Problem: find the biaxial strain in the (0001) plane for which the calculated minimum direct gap of GaAlN2 (P3m1) lies within 0.020 eV of 4.431 eV. Method: GLLB-SC, in GPAW 26.7.0. The crystal structures used here had been relaxed beforehand with PBEsol. Only the following settings are available for runs: -2, -1, 0, +1 and +2 %.

The first run, at 0 %, gives 4.575 eV. The first value lies above the target. To learn which way to move, we add a run at -1 %, giving 4.637 eV. Drawing a straight line through the last two results, we expect the target near +2.3 %. We run at +2 %, the closest setting available, and obtain 4.184 eV. We now know the target lies between 0 % and +2 %. So we choose +1 % and obtain 4.425 eV. This result is close enough to the target of 4.431 eV, and we stop here after four runs. For the exact value of 4.431 eV, interpolation between the runs gives a setting of about +0.96 %.